## Finding the pressure that gives Ag (fcc) its target lattice parameter a

This memo tracks a search: for Ag (fcc), what pressure brings the lattice parameter a to 4.059 Å within 0.005 Å? Each run uses PBE in Quantum ESPRESSO. The choice is restricted to the settings we can actually run, which are 0, 2.5, 5 and 7.5 GPa.

We start at 0 GPa and get 4.149 Å.

So far the result is too high. We know that pressure usually shortens the lattice parameters, so that points to 2.5 GPa as the next setting. It gives 4.114 Å.

The straight line through the two most recent runs hits the target around 6.4 GPa. At 7.5 GPa, the nearest available setting, we get 4.056 Å.

Good enough: it is inside the tolerance band around 4.059 Å, so no further runs are needed.